### Adjusting pressure to reach a given lattice parameter c in NbBiTe4 (P2_1/m)

This search finds the pressure for which NbBiTe4 (P2_1/m) reaches a lattice parameter c of 13.982 Å, with a tolerance of 0.020 Å. Runs use rev-vdW-DF2 in CP2K. The available settings are limited to 0, 1, 2 and 3 GPa. No other values can be run.

The first run, at 0 GPa, gives 14.462 Å. Pressure usually shortens the lattice parameters. As the value is too high, 2 GPa is the next setting to try. It gives 14.098 Å. From a straight line through the last two points, the target lies near 2.6 GPa. At 3 GPa, the nearest setting, the result is 13.981 Å. With this result inside the tolerance, the search ends. It took three runs.